I want to find which of 9 crystals that contain fluorine has a band gap of 6.653 eV, within 0.300 eV. I calculate the band gap one candidate at a time with r2SCAN+rVV10 in VASP. The geometries come from an earlier relaxation with PBE+D3(BJ). I already have the mean atomic mass for all candidates, as follows.

```
candidate  structure  mean atomic mass (u)
AlH4NF4       I4/mcm                  12.1
SbI3F8           P-1                  54.5
AgF2          rutile                  48.6
InH4NF4       I4/mcm                  20.9
TaSbAs2F2      P-6m2                  81.8
GaH4NF4       I4/mcm                  16.4
TaNF            P3m1                  71.3
ScH4NF4       I4/mcm                  13.9
ScAuH2F2         R3m                  47.0
```

I rely on a trend seen in earlier results for crystals that contain fluorine: those with a higher mean atomic mass mostly have a smaller band gap. I start with InH4NF4, which gives 4.653 eV. The result is too low. Next is AlH4NF4, whose mean atomic mass is lower at 12.1 u, and it gives 7.273 eV. Going by a straight line through the last two results, the target lies near a mean atomic mass of 14.2 u. The closest remaining candidate is ScH4NF4, at 13.9 u, which gives 6.604 eV. That matches the target of 6.653 eV, so the search ends here after three runs.